We look for a minimum direct gap of 1.15 eV, within 0.07 eV, among 9 crystals that contain tellurium. Each candidate is calculated separately. The method is HSE06, the program VASP 6.6.1. We did not relax the structures again. They had been relaxed with PBEsol before. We start from the mean atomic mass, which is known for all candidates:

```
candidate,structure,mean atomic mass (u)
ZnCdTeSe,Pmm2,96
Cu2HgSnTe4,I-4,120
TiOsTe,half-Heusler,122
MgCdTe2,P-4m2,98
ScAgTe2,R3m,102
MgZn3Te2Se2,P3m1,79
Pb3TeSe2,I4/mmm,151
NaInTe2,I4/mcm,98
Mg2ZnCdTe4,Cm,92
```

The mean atomic mass helps us here. In earlier results for crystals that contain tellurium, crystals with a higher mean atomic mass mostly had a smaller minimum direct gap. The search begins with Cu2HgSnTe4, which gives 0.33 eV. This is too low. So we pick a crystal with a lower mean atomic mass: Mg2ZnCdTe4, with 92 u. It gives 2.37 eV. A linear estimate through the two most recent results gives a mean atomic mass of about 109 u. Of the candidates still available, ScAgTe2 lies nearest at 102 u, and its result is 1.80 eV. The search is over, and it found nothing. By the results and the search rule, the mean atomic mass of the wanted crystal should be between 102 u and 120 u. No untried candidate has a value there. The best result was that of ScAgTe2, which gave 1.80 eV.